The task is to find which of 10 crystals that contain aluminium has an effective hole mass of 0.552 mₑ, within 0.040 mₑ. Single-candidate runs with LDA in CP2K are used. The calculations used structures previously relaxed with r2SCAN. For each candidate, the band gap from earlier calculations is as follows.

| candidate | structure | band gap (eV) |
|---|---|---|
| ScAlO3 | R3c | 4.566 |
| Al2CdS2O2 | Imma | 0.940 |
| Al4GaB3As8 | Cm | 0.532 |
| AlGaTeS2 | Imm2 | 1.829 |
| MgAl2SnO6 | R32 | 1.682 |
| Al2Ga4As3P3 | P3m1 | 0.670 |
| Sc2AlN3 | Immm | 0.345 |
| LaAl2BiO6 | P4_2/mcm | 2.646 |
| Al3Ga3In2N8 | Pm | 1.134 |
| Sc6AlInN8 | P2 | 0.629 |

Earlier results for crystals that contain aluminium show that those with a larger band gap mostly have a larger effective hole mass. This guides the choice of candidates. The first candidate is LaAl2BiO6. Its effective hole mass comes out as 1.235 mₑ. The value is above the target. The next candidate, Al2Ga4As3P3, has a smaller band gap (0.670 eV) and gives 0.195 mₑ. A straight line through the last two results puts the target at a band gap of about 1.348 eV. Of the remaining candidates, Al3Ga3In2N8 comes nearest (1.134 eV). It gives 0.606 mₑ. By a linear estimate, the target corresponds to a band gap of roughly 1.073 eV. Of those left, Al2CdS2O2, at 0.940 eV, is the closest and yields 0.539 mₑ. This crystal satisfies the tolerance for the target value 0.552 mₑ, which ends the search after four runs.